Using r2SCAN in VASP 6.6.1, we calculate the band gap of 14 films that contain iodine one after the other until one of them comes within 0.20 eV of 4.62 eV. The table below gives the mean nearest-neighbour distance for each candidate, taken from earlier calculations.

```
candidate        crystal structure    film  mean nearest-neighbour distance (Å)
CsI3(001)                     Pnma  10.5 Å                                3.152
InI(001)                      Cmcm  11.7 Å                                3.190
SrZrPI(11-20)                  R3m   6.0 Å                                2.777
KMgNiIO6(11-20)               P312  10.4 Å                                1.953
Cd2P3I(001)                   C2/c   3.7 Å                                2.432
Rb2ICl(110)                 P4/mmm  14.6 Å                                3.483
YTi2S4I(101)                P4/mmm   4.1 Å                                2.414
CaI2(001)                     Pnnm   6.8 Å                                3.040
AuTeI(001)                  P2_1/c   7.1 Å                                2.631
BiSI(010)                     Pnma   4.2 Å                                2.730
CsICl2(10-10)                 R-3m   7.2 Å                                2.797
Au4IN(100)                   I-4m2   3.6 Å                                2.120
CsI(001)                 rock salt   7.8 Å                                3.836
Cs2TeI6(111)                 Fm-3m  13.4 Å                                3.208
```

Among films that contain iodine, a larger mean nearest-neighbour distance mostly goes with a larger band gap, according to earlier results. This guided which candidate to try next. For Rb2ICl(110), the first candidate, the calculated band gap is 4.21 eV. To bring the value up, we take CsI(001), which has a larger mean nearest-neighbour distance (3.836 Å). This gives 4.60 eV. This is the crystal we were looking for, so the search ends here.